We search 12 crystals that contain bromine for an elastic constant C33 of 38.5 GPa, within 5.0 GPa, calculating one candidate at a time with SevenNet-l3i5 in SevenNet.

Each candidate has already had its mean nearest-neighbour distance calculated, and these earlier results are summarised below.

```
candidate,mean nearest-neighbour distance (Å)
LiCuBr2 (P4/mmm),2.704
Cu2BrCl (P3m1),2.362
Cs2TiI3Br3 (R3m),2.948
Cu2H3BrO3 (R-3m),1.358
CuBr (wurtzite),2.464
K5Br4Cl (I4/mmm),3.282
Mg4AsBr5 (P-62m),2.623
LiNiBrO6 (P312),1.867
Mg2SnPBr3 (P4/mmm),2.801
RbAgBr2 (P-3m1),3.107
Ti2PBr (P-6m2),2.543
Cu2BrN (P-4m2),2.098
```

For crystals that contain bromine, earlier results indicate that the mean nearest-neighbour distance and the elastic constant C33 mostly move in opposite directions, with a larger mean nearest-neighbour distance going with a lower elastic constant C33. We let this guide the search.

We start with Cs2TiI3Br3 and obtain an elastic constant C33 of 13.8 GPa. The value is too low. A smaller mean nearest-neighbour distance should help, so we take LiCuBr2, whose mean nearest-neighbour distance is 2.704 Å, and obtain 40.2 GPa. This is the crystal we were looking for, so the search ends here after two runs.